The target is a formation energy of -0.2707 eV/atom, within 0.0600 eV/atom. The candidates are 11 crystals that contain bromine. One candidate at a time is calculated with PBE in VASP.

The following table shows the mean nearest-neighbour distance for each candidate. The values come from earlier calculations.

| candidate | mean nearest-neighbour distance (Å) |
|---|---|
| LiAg3Br2Cl2 (P4mm) | 2.69 |
| Cs3K3Br2O2 (Fmmm) | 2.98 |
| K2SnBr6 (P2_1/c) | 2.82 |
| ZnHgAsBr (P3m1) | 2.59 |
| NaSnHBr2 (P4/mmm) | 2.71 |
| CsScPBr (R3m) | 2.93 |
| Ni2PBr (P-4m2) | 2.26 |
| CrCuAsBr (R3m) | 2.41 |
| K5Br2N (P4/mmm) | 3.16 |
| Rb2CaSnBr6 (P4/mmm) | 3.12 |
| Sr2SBr2 (Ibam) | 2.95 |

Among crystals that contain bromine, a larger mean nearest-neighbour distance mostly goes with a lower formation energy. This rule comes from earlier results. It is used to pick the next candidate. First, K5Br2N is calculated. It gives -0.5976 eV/atom. This is below the target. The next candidate should have a smaller mean nearest-neighbour distance. The choice is Cs3K3Br2O2 (2.98 Å), which gives -1.3228 eV/atom. The step to Cs3K3Br2O2 went the wrong way. The rule of thumb does not always hold. The mean nearest-neighbour distance is one factor among others. A result that is too low calls for a smaller mean nearest-neighbour distance. The candidate ZnHgAsBr has 2.59 Å. It yields -0.2902 eV/atom. This crystal meets the target of -0.2707 eV/atom. The search ends here.